Finding the strain along [0001] under uniaxial stress that gives Al5GaN6 (P3m1) a target minimum direct gap

The task is to find the strain along [0001] under uniaxial stress at which Al5GaN6 (P3m1) has a minimum direct gap of 3.49 eV, to within 0.02 eV. The calculations use PBEsol in Quantum ESPRESSO. We can only run the calculation at the following settings: -1.2, 0, +1.2 and +2.4 %.

We begin with 0 %, which gives 3.39 eV.
Too low. With only one point we do not yet know which way to move, so we run at -1.2 % and get 3.50 eV.
This is close enough to 3.49 eV, so the search is complete after two runs.
To hit 3.49 eV exactly, interpolation between the runs suggests about -1.09 %.